I wanted to find out which of 14 crystals of four elements had a formation energy of -0.3296 eV/atom, within 0.0800 eV/atom. The candidates were calculated one at a time with optB88-vdW in SIESTA. The known mean atomic mass of the candidates is listed in the next table.

```
candidate    structure  mean atomic mass (u)
Ga3InSeS3         P3m1                    62
ScNbPS2            R3m                    47
Ca2ZnCdO4       P4/mmm                    40
ScSbTeSe2          R3m                    90
TaGaNi3Cu3        Pmmm                    77
Cd2AsPSe6           R3                    80
Ti3Ni3SiGe2        P-6                    55
NiPdPt2Ge4        P2_1                   106
MgHgHF3           Cmcm                    47
ScTaV2Re2         Imm2                   117
Ti3Ir3SiGe2         P3                    99
ZrGePb2N4           Cm                    79
AlGa2AsP2         P3m1                    51
Mg2SiGeN4           Pc                    26
```

Earlier results for crystals of four elements showed that those with a higher mean atomic mass mostly had a higher formation energy, and this was used to guide the choice of candidates. For the first candidate, ScSbTeSe2, the formation energy was -1.0079 eV/atom. This was too low, so a crystal with a higher mean atomic mass was chosen next: ScTaV2Re2, whose mean atomic mass was 117 u. It gave -0.3101 eV/atom. This matched the target of -0.3296 eV/atom, and the search was stopped.